A search among crystals that contain germanium for a prescribed density of states at the Fermi level

This study searches 12 crystals that contain germanium for a density of states at the Fermi level of 0.12 states/eV per atom within 0.03 states/eV per atom. Each candidate is evaluated in turn with LDA as implemented in FLEUR MaX-R8.1. Prior to these calculations, all structures were relaxed using PBEsol.

Each candidate is listed below together with its mean atomic mass, which is known beforehand.

| candidate | structure | mean atomic mass (u) |
|---|---|---|
| HfTiGe2 | P-6m2 | 92.9 |
| GeSn | I-4m2 | 95.7 |
| TiNbGe2 | Amm2 | 71.5 |
| ZrTiGe2 | P-6m2 | 71.1 |
| TaWSi3Ge | P4mm | 86.9 |
| WMoSi3Ge | P4mm | 72.8 |
| Ge2SnPb | P-4m2 | 117.8 |
| PdPtGe2 | P4mm | 111.7 |
| TiTaGe2 | Amm2 | 93.5 |
| TiGe | P4/nmm | 60.2 |
| BaGe | Cmcm | 105.0 |
| NiPdGe2 | P4mm | 77.6 |

Earlier results for crystals that contain germanium indicate that those with a higher mean atomic mass mostly have a lower density of states at the Fermi level, and this trend guides the choice of candidates.

The initial calculation, for ZrTiGe2, returns a density of states at the Fermi level of 0.92 states/eV per atom. As this exceeds the target, a crystal with a higher mean atomic mass is chosen next: Ge2SnPb, with 117.8 u, which gives 0.12 states/eV per atom. Agreement with 0.12 states/eV per atom is achieved within the tolerance, identifying this crystal as the one sought.